This search aimed to find the biaxial strain in the (100) plane that brings the density of Al2GaBN4 (I-42m) to 4.259 g/cm³, within 0.008 g/cm³. All runs used PET-MAD-S 1.6+D3(BJ) in UPET 0.3.1. Calculations could be set up at -0.8, 0, +0.8 and +1.6 % and at no other settings.

The search began at 0 %. The result was 4.279 g/cm³. Because stretching a crystal usually lowers its density and the last result was too high, the next setting followed directly: +0.8 %. Its run gave 4.241 g/cm³. We found no setting that hit 4.259 g/cm³ within the tolerance. The neighbouring settings 0 % and +0.8 % fell on either side of it, and the closer result came from +0.8 %, at 4.241 g/cm³. A straight line through both results crossed the target near +0.42 %.